**How the mean nearest-neighbour distance of LiPN2 (I-42d) depends on strain along [100] under uniaxial stress: status of the search**

This part concerns LiPN2 (I-42d). Using AM05 calculations in VASP, I search for the strain along [100] under uniaxial stress at which its mean nearest-neighbour distance is 1.7579 Å, give or take 0.0005 Å. For this question I am limited to the settings -1, 0, +1 and +2 %, and I cannot place runs between them.

I started at +2 %, which gives 1.7615 Å. The value so far was too high. Since stretching a crystal usually moves its atoms apart, I moved to +1 %, on the side this points to, and obtained 1.7580 Å. With that, the target of 1.7579 Å is met within the tolerance, after two runs in total.